We are given 16 crystals of two elements and wish to find one whose minimum direct gap lies within 0.1 eV of 4.4 eV. The minimum direct gap is computed for a single candidate at a time, with PBE in FLEUR MaX-R8.1. Before these calculations were made, each structure was relaxed using LDA. We start from the following table, which gives the known mean atomic mass of each candidate.

| candidate | structure | mean atomic mass (u) |
|---|---|---|
| Y2O3 | R-3c | 45.2 |
| SnO2 | I4_1/amd | 50.2 |
| NiAs2 | C2/c | 69.5 |
| SiC | P6_3mc | 20.0 |
| ZrO2 | fluorite | 41.1 |
| GaAs | zinc blende | 72.3 |
| MgO | P4_2/mnm | 20.2 |
| SiC | wurtzite | 20.0 |
| Rb2Te | P6_3/mmc | 99.5 |
| PtAs2 | C2/c | 115.0 |
| MgO2 | Pa-3 | 18.8 |
| MgO | zinc blende | 20.2 |
| TiO2 | I4_1/amd | 26.6 |
| GaN | wurtzite | 41.9 |
| SnC | wurtzite | 65.4 |
| La2O3 | P-3m1 | 65.2 |

Previous results for crystals of two elements suggest that a higher mean atomic mass generally accompanies a smaller minimum direct gap. The choice of candidate is guided by this.

Take SiC (wurtzite) first. Its calculated minimum direct gap is 4.0 eV. The result is below the target. The next candidate should have a lower mean atomic mass, and MgO2, at 18.8 u, gives 4.3 eV. The search is complete: MgO2 gives 4.3 eV, found after two runs.